# Tuning the density of Co4Ni2Rh (R3m) by adjusting the biaxial strain in the (0001) plane

For Co4Ni2Rh (R3m), the aim is a density of 8.97 g/cm³ within 0.03 g/cm³. The biaxial strain in the (0001) plane is varied, and each setting is calculated with PBE in the unnamed code. We were able to run the calculations at -1.5, 0, +1.5 and +3 %, and at no other settings.

A first calculation at 0 % gives a value of 9.36 g/cm³. Because stretching a crystal usually lowers its density, a result that is too high tells us which side of the range to try next. We therefore choose +3 % and obtain 8.98 g/cm³. This is within the tolerance, and the search ends with two runs in total.